We want the effective electron mass of WMo3Se7S (single layer) to come to 0.461 mₑ, within 0.005 mₑ, by changing the biaxial strain in its plane. Calculations with r2SCAN in VASP show when it does. Keep in mind that runs can be done at -1, 0, +1 and +2 % and nowhere in between.

A first run at -1 % gives 0.515 mₑ. The first result, taken at an end of the range, was too high. That leaves settings on one side only, so we go on with 0 %, which yields 0.458 mₑ.

That is close enough to the target of 0.461 mₑ, and we are done after two runs. An interpolation between the runs puts exactly 0.461 mₑ at about -0.05 %.